### Finding a crystal with a chosen band gap among crystals of space group P1

The search looks among 14 crystals of space group P1 for one with a band gap of 5.1 eV, to within 0.2 eV. Candidates are calculated one after the other with r2SCAN in VASP 6.6.1.

Earlier calculations give the mean nearest-neighbour distance of each candidate, as listed below.

| candidate | mean nearest-neighbour distance (Å) |
|---|---|
| Cd2Ge2Bi2AsP | 2.520 |
| Mg3ZnCd4O8 | 2.024 |
| MgZn3Cl8 | 2.278 |
| Si3SnSe7S | 2.269 |
| Sr3CaIn2Pd4 | 2.920 |
| Al2Cu2TeSeS2 | 2.354 |
| Ga5InAs5P | 2.437 |
| Be2SiGeAs2P2 | 2.224 |
| Mg5ZnAl4N8 | 1.946 |
| Hg2GeSnAs3P | 2.465 |
| SiGeO4 | 1.647 |
| Hg2GeSnBi3P | 2.597 |
| ZnCd3Si2Ge2O12 | 1.894 |
| AlAgTeS | 2.433 |

The choice is guided by a trend seen in earlier results for crystals of space group P1: those with a larger mean nearest-neighbour distance mostly show a smaller band gap.

The calculation for Hg2GeSnAs3P, the first candidate, gives 0.0 eV. Too low, so SiGeO4 is tried next, with a smaller mean nearest-neighbour distance of 1.647 Å. Its result is 5.1 eV. That matches the target of 5.1 eV, and the search stops with this crystal.